At which pressure does the lattice parameter c of Te2SO9 (Cmmm) reach 3.710 Å, within 0.006 Å? This is determined here through SevenNet-0 calculations in SevenNet. Results can be obtained at 0, 4, 8 and 16 GPa. Intermediate or additional settings are not available.

The search begins at 0 GPa, which gives 3.780 Å. At this stage the result is too high. It is known that pressure usually shortens the lattice parameters. The search therefore moves to 4 GPa, where the value is 3.742 Å. From the last two runs, a linear estimate puts the target at approximately 7.4 GPa. The nearest setting that can be used is 8 GPa, which gives 3.709 Å. The search is complete after three runs: 8 GPa gives 3.709 Å, meeting the target.